## Target formation energy among crystals that contain zirconium

Among 11 crystals that contain zirconium, one with a formation energy of -0.97 eV/atom, within 0.03 eV/atom, is sought. Candidates are calculated one at a time with PBE+D3(BJ) in the unnamed plane-wave code.

The table lists the mean nearest-neighbour distance of each candidate, as obtained in earlier calculations.

```
candidate   structure  mean nearest-neighbour distance (Å)
ZrI5             Cmcm                                3.017
Zr3SnS8          Imm2                                2.549
Zr3TeSe4S        P3m1                                2.676
ZrHf2TiS8        P2/m                                2.497
ZrHf3P4I4        P3m1                                2.679
ZrHf2PtS8         P-1                                2.477
Zr2TeSeS2          Pm                                2.628
ZrTiSe2S2       P-3m1                                2.551
ZrHfTe2Se2       P2/m                                2.741
ZrPtS4           P2/c                                2.440
NaZr2HO5           Cm                                1.818
```

Earlier results for crystals that contain zirconium show that a larger mean nearest-neighbour distance mostly goes with a higher formation energy. This guides the choice among the candidates. Starting with ZrHf2PtS8 gives -1.30 eV/atom. To bring the value up, Zr3TeSe4S with a larger mean nearest-neighbour distance (2.676 Å) is calculated next: -1.32 eV/atom. Contrary to the rule of thumb, the value for Zr3TeSe4S departs from the target. Other factors than mean nearest-neighbour distance matter, and the search goes on. Since the value is too low, the search moves to a larger mean nearest-neighbour distance: ZrI5 (3.017 Å), giving -0.95 eV/atom. The result is within the tolerance, and this crystal is the one sought.